Finding a target density of states near the Fermi level in films that contain zirconium

We search 12 films that contain zirconium for one with a density of states near the Fermi level of 0.49 states/eV per atom, within 0.03 states/eV per atom. Each candidate is calculated separately with PBE in VASP 6.6.1.

The table lists the mean nearest-neighbour distance of each candidate from earlier calculations.

| candidate | crystal structure | film | mean nearest-neighbour distance (Å) |
|---|---|---|---|
| Zr2Ag(001) | I4/mmm | 6.1 Å | 2.9809 |
| Zr5CN4(110) | I4/mmm | 4.6 Å | 2.2188 |
| ZrHfSi2(010) | Pmc2_1 | 10.6 Å | 2.5731 |
| ZrTiSi2Ge2(100) | C2 | 6.6 Å | 2.5957 |
| Zr2Al3Ir3(100) | – | 8 Å, Ir at the surface | 2.5612 |
| ZrHfGe2(100) | Pmmn | 4.0 Å | 2.7601 |
| Zr4Hf2C3N3(100) | C2/m | 9.8 Å | 2.1990 |
| Zr2NiPt(001) | – | 8 Å, Pt at the surface | 2.6778 |
| ZrSi(010) | – | 8 Å, Si at the surface | 2.5573 |
| Zr10Zn3Au2(100) | – | 8 Å, Au at the surface | 2.8915 |
| ZrTaC2(10-10) | R-3m | 4.7 Å | 2.0999 |
| ZrAlNi(10-10) | P-62m | 11.9 Å | 2.5574 |

Earlier results for films that contain zirconium show that a larger mean nearest-neighbour distance mostly goes with a higher density of states near the Fermi level. This guides the choice.

The search begins with Zr10Zn3Au2(100). The result is 1.18 states/eV per atom. Above target. ZrSi(010) has a smaller mean nearest-neighbour distance, 2.5573 Å, and gives 0.48 states/eV per atom. That matches 0.49 states/eV per atom. The search ends after two runs.